The task was to find the biaxial strain in the (0001) plane that brought the density of Li3N (P6/mmm) to 1.251 g/cm³, within 0.006 g/cm³. Calculations were done with PET-OMat-S in UPET. The available runs covered -2.4, -1.2, 0, +1.2 and +2.4 % and no other settings.

At -1.2 %, the first result was 1.339 g/cm³.

Because stretching a crystal usually lowers its density, and the value so far was too high, we moved to 0 %. It gave 1.308 g/cm³.

Following a straight line through the previous two runs to about +2.2 %, we ran at the nearest setting, +2.4 %, and obtained 1.247 g/cm³.

The value was within the tolerance, which ended the search.